**Which biaxial strain in the (001) plane gives Zn2CdO3 (I-4m2) the maximum zone-centre phonon frequency without LO shift we want**

At what biaxial strain in the (001) plane does the maximum zone-centre phonon frequency without LO shift of Zn2CdO3 (I-4m2) come to 532.77 cm⁻¹ (within 1.00 cm⁻¹)? To find out, we ran PBEsol calculations in SIESTA 5.4.2. The available settings are -0.75, 0, +0.75 and +1.5 %, and no others can be run.

Starting at +0.75 %, we get 526.87 cm⁻¹.
That falls short of the target. To see which way to go we need a second run, at -0.75 %, and it gives 541.04 cm⁻¹.
A linear estimate based on the last two runs lands at about +0.13 %. The run at the nearest setting, 0 %, gives 532.77 cm⁻¹.
With that, the result is inside the tolerance and no further runs are needed.